**Progress on a search of crystals of space group P-3m1 by volume per atom**

Which of the 16 crystals of space group P-3m1 reaches a volume per atom of 33.4 Å³, within 0.8 Å³? We answer this by calculating candidates one at a time with PET-OMAD-S in UPET 0.3.1. The candidates and their known mean atomic mass are listed in the table.

```
candidate  mean atomic mass (u)
YAl2Ge2                    57.6
HfMoC2                     74.6
Zr2VC3                     44.9
Cd2SnS3                    73.3
CsAu3Se2                  147.0
WMo5N6                     62.3
SiC2                       17.4
Ca3Bi2                    107.6
Nb4CS2N                    57.7
Sn3SeS2                    83.2
Cd5HgSe6                  103.0
VMoC2                      42.7
Ba2TiSbS6                  63.7
Ti2VC3                     30.5
CaBe2Sb2                   60.3
BaMg2As2                   67.2
```

Within crystals of space group P-3m1, earlier results link a higher mean atomic mass to a larger volume per atom in most cases. This relation shapes the choice of candidates.

We started with Ti2VC3, which gives 9.5 Å³.

The target lies higher, so we went to a crystal with a higher mean atomic mass: Ca3Bi2, at 107.6 u, which gives 33.8 Å³.

With this value inside the tolerance, the search is complete and this crystal is the answer.